## The volume per atom of Ti3TaSi4 (Pmmm) as a function of the biaxial strain in the (001) plane

At which biaxial strain in the (001) plane does the volume per atom of Ti3TaSi4 (Pmmm) come to 15.155 Å³, within 0.020 Å³? This question is answered here with PBE calculations in GPAW. Only the settings -0.8, 0, +0.8 and +1.6 % were available for the runs.

Starting at 0 %, the calculation returns 15.037 Å³. Physics gives a clear hint here: stretching a crystal usually gives it more volume. With the value too low, the next setting to try was +0.8 %, and it produced 15.160 Å³. This is close enough to the target of 15.155 Å³, so the search ended after two runs.